The task is to find, among 11 films with (001) faces, a crystal whose ionisation energy is 6.01 eV to within 0.20 eV. I run PBEsol calculations in the unnamed plane-wave code for one candidate after another.

From earlier calculations I already know the mean nearest-neighbour distance of each candidate:

| candidate | crystal structure | film | mean nearest-neighbour distance (Å) |
|---|---|---|---|
| HfO2(001) | rutile | 8.0 Å | 1.9926 |
| TaAlO4(001) | C2/m | 6.1 Å | 1.8643 |
| SnO2(001) | Pbcn | 10.5 Å | 2.0218 |
| ZrSeO(001) | P2_13 | 8.7 Å | 2.2019 |
| Cs2O(001) | Pnnm | 10.5 Å | 2.7718 |
| GeO2(001) | P4_12_12 | 10.8 Å | 1.7275 |
| TaInSe2S2(001) | P2_1/c | 6.3 Å | 2.4054 |
| ZnGeO3(001) | Pnma | 10.0 Å | 1.9046 |
| Ca2PN3(001) | Cmce | 16.8 Å | 1.8820 |
| GaBiO3(001) | Pcca | 19.8 Å | 1.9086 |
| Sr3SiO(001) | Pnma | 7.0 Å | 2.5720 |

Within films with (001) faces, the earlier data show that a larger mean nearest-neighbour distance usually means a lower ionisation energy. This guides which crystal I look at next. I start with GeO2(001), whose ionisation energy comes out as 8.07 eV. To bring the value down, I go to a crystal with a larger mean nearest-neighbour distance: SnO2(001) (2.0218 Å). It gives 7.32 eV. A straight line through the last two results puts the target at a mean nearest-neighbour distance of about 2.5358 Å. Of the crystals left, Sr3SiO(001) comes nearest, with 2.5720 Å, and it gives 1.98 eV. From the last two results, a straight line suggests a mean nearest-neighbour distance near 2.1568 Å. I take ZrSeO(001), the nearest of those left at 2.2019 Å, and obtain 4.61 eV. Here the search comes to an end with no crystal found. Everything I have computed, read together with the rule I followed, points to a mean nearest-neighbour distance between 2.0218 Å and 2.2019 Å. None of the candidates I have left untried lies there. The closest value came from SnO2(001), with 7.32 eV.